## Which of the crystals of two elements has the transverse speed of sound we are after?

Which of 14 crystals of two elements has a transverse speed of sound of 3.924 km/s, within 0.090 km/s? To find out, we calculate the transverse speed of sound with r2SCAN in VASP 6.6.1, one candidate at a time. Each candidate's mean atomic mass is known in advance, as the table shows:

\begin{tabular}{lrr}
\hline
candidate & structure & mean atomic mass (u) \\
\hline
AuPt & P4/mmm & 196.03 \\
SiGe2 & C2/m & 57.78 \\
MgO & wurtzite & 20.15 \\
SnSb & rock salt & 120.23 \\
PdSi & CsCl type & 67.25 \\
InP & P4\_2/mnm & 72.90 \\
SnO2 & Pa-3 & 50.24 \\
HfSi & Cmcm & 103.29 \\
SrO & P6\_3/mmc & 51.81 \\
AlIr & CsCl type & 109.60 \\
LaP & rock salt & 84.94 \\
AlN & rock salt & 20.49 \\
HfSi2 & Cmcm & 78.22 \\
TiPt3 & Cu3Au type & 158.28 \\
\hline
\end{tabular}

Past results for crystals of two elements point the way, since a higher mean atomic mass in these crystals has mostly come with a lower transverse speed of sound.

The first candidate is AlN, with a transverse speed of sound of 7.661 km/s.

That is too high, so the next pick has a higher mean atomic mass: TiPt3, at 158.28 u. It gives 2.613 km/s.

The last two results, joined by a straight line, reach the target at a mean atomic mass of about 122.49 u. Among the remaining crystals, SnSb is nearest with 120.23 u, giving 2.102 km/s.

SnSb breaks the rule of thumb. Its result lies further from the target, which shows that the mean atomic mass alone does not decide the outcome. Since the value falls short, we look for a lower mean atomic mass and choose SiGe2, with 57.78 u. Its result is 3.701 km/s.

A linear estimate from the last two results points to a mean atomic mass near 49.07 u. Of those still untested, SnO2 is closest at 50.24 u, and it comes out at 3.913 km/s.

This crystal fits the target of 3.924 km/s, and the search ends here.